The aim of this numerical experiment is to find, among 15 point defects in crystals that contain niobium, one whose defect formation energy is -1.214 eV within 0.300 eV. The defect formation energy is calculated with PBE in VASP, one candidate at a time.

For each candidate, the maximum shift of a host atom is already known from previous calculations, as the table shows.

```
candidate,crystal structure,defect,max. shift of a host atom (Å)
TaNbP4,Cm,"Nb vacancy, cell of 35 atoms",0.395
NaLiNb2O6,R3,"Na vacancy, cell of 39 atoms",0.088
NbC,rock salt,"C vacancy, cell of 31 atoms",0.116
ZrNbF6,Fm-3m,"Zr vacancy, cell of 31 atoms",0.222
TiNbCo4,F-43m,"Ti vacancy, cell of 23 atoms",0.257
RbNbO3,P4mm,"Rb interstitial, cell of 31 atoms",1.526
Ta2Nb2CN3,P3m1,"Ta vacancy (next to 3 C and 3 N), cell of 31 atoms",0.139
Ta2NbN3,Pmc2_1,"H interstitial, cell of 25 atoms",0.044
NbMoN2,P6_3/mmc,"Nb-on-Mo antisite, cell of 32 atoms",0.014
TiNbO4,I-4m2,"Ti vacancy, cell of 29 atoms",0.202
KNbO3,R3m,"O vacancy, cell of 34 atoms",0.376
TaNbCN,R3m,"Ta-on-Nb antisite, cell of 28 atoms",0.025
Ta3NbO10,Pm,"O vacancy (site 2 of 10), cell of 27 atoms",0.282
TaNbC2,P-6m2,"Ta vacancy, cell of 35 atoms",0.209
NbW2,I4/mmm,"W vacancy, cell of 26 atoms",0.075
```

The choice of candidate follows a trend seen in earlier results for point defects in crystals that contain niobium: where the maximum shift of a host atom is larger, the defect formation energy is mostly higher as well.

1. For the Ti vacancy in TiNbCo4, with which the search opens, the result is 2.660 eV.
2. The result is above the target, so we continue with the Nb-on-Mo antisite in NbMoN2, a candidate with a smaller maximum shift of a host atom (0.014 Å), and obtain -1.350 eV.

This crystal thus meets the target within the tolerance, which concludes the search after two runs.